Target: a lattice parameter a of 6.365 Å for Zr2Ni (I4/mcm), within 0.004 Å. The setting varied is pressure, and each run uses EAM in LAMMPS 22 Jul 2025. Calculations are restricted to 0, 1.5, 3 and 4.5 GPa, with no values in between.

First run: 6.351 Å at 4.5 GPa. Current value: too low. As pressure usually shortens the lattice parameters, the search turns to 3 GPa, which returns 6.373 Å. No available setting gives 6.365 Å within the tolerance. The neighbouring settings 3 GPa and 4.5 GPa bracket it, and 3 GPa is the closer, with 6.373 Å. On a straight line between them, the target is reached at about 3.5 GPa.